**Screening of crystals that contain tellurium by band gap**

Among 16 crystals that contain tellurium, a crystal with a band gap within 0.03 eV of 0.61 eV is sought. Each candidate is calculated in turn with HSE03, using VASP. The crystal structures were relaxed beforehand with PBE+D3(BJ). Each candidate's mean atomic mass is known beforehand and is given here.

| candidate | structure | mean atomic mass (u) |
|---|---|---|
| Sb10Te3 | R-3m | 123.1 |
| BiSb3Te3Se3 | Cm | 119.4 |
| Sb2TeSe2 | R-3m | 105.8 |
| SbTe | P6_3/mmc | 124.7 |
| Bi4Sb4Te3Se3S6 | Pm | 106.8 |
| WTeS | P-3m1 | 114.5 |
| Al2TeSe | R3m | 65.1 |
| PtTe2 | CdI2 type | 150.1 |
| AlSbTeSe2 | R3m | 86.9 |
| GaIn3Te2Se2 | P3m1 | 103.4 |
| Bi2Sb2Te3S3 | R3m | 114.0 |
| Sb2Te3 | Pnma | 125.3 |
| VReTeS3 | Pmn2_1 | 76.8 |
| BiSbTe3 | C2/m | 142.7 |
| Bi4Sb4TeSe5S6 | Pm | 101.9 |
| Bi4Sb4Te5SeS6 | Pm | 111.6 |

Among crystals that contain tellurium, a higher mean atomic mass has mostly gone with a smaller band gap in earlier results, and the search uses this as a guide.

The search begins with SbTe. Its band gap is 0.00 eV. The result falls short of the target. The next candidate therefore has a lower mean atomic mass: AlSbTeSe2 (86.9 u), which gives 0.40 eV. Joining the last two results by a straight line gives about 67.1 u as the mean atomic mass for the target. Al2TeSe, with 65.1 u, is nearest among those left and gives 1.43 eV. A linear estimate from the last two results places the target near a mean atomic mass of 82.5 u. The closest remaining candidate is VReTeS3, at 76.8 u, with 0.59 eV. This crystal meets the target of 0.61 eV within the tolerance, and the search stops.